For Al2NiPt (Pmn2_1), we searched for the strain along [010] under uniaxial stress that brings the mean nearest-neighbour distance to 2.524 Å, allowing a deviation of 0.001 Å, using PBE as implemented in VASP. Runs are available at -4.5, -3, -1.5 and 0 % and at no other settings.

A first run at 0 % returns 2.510 Å.

Because the first run was already at a limit of the range and came out too low, the remaining choices all fall on one side. −3 % was next in line and produced 2.519 Å.

From a straight line through the last pair of results, the target should be reached near −4.7 %. The nearest setting available to us is −4.5 %, and it yields 2.524 Å.

This meets the target of 2.524 Å within the tolerance, which concludes the search.